This study addressed the biaxial strain in the (0001) plane required for a density of 9.049 g/cm³ in Ti5W3C4 (R3m), within 0.010 g/cm³. The density was calculated with PET-MAD-S 1.6 using UPET. Only the settings -1, -0.5, 0, +0.5 and +1 % were available for the calculations.

We started at 0 % and obtained 9.115 g/cm³. The result was too high, so the next setting was taken on the side indicated by the relation that stretching a crystal usually lowers its density. +1 % was then calculated, giving 8.997 g/cm³.

Drawing a straight line through the last two points gave an estimate of about +0.56 %. The nearest available setting was +0.5 %, which gave 9.055 g/cm³. This met the target of 9.049 g/cm³ within the tolerance, completing the search after three runs.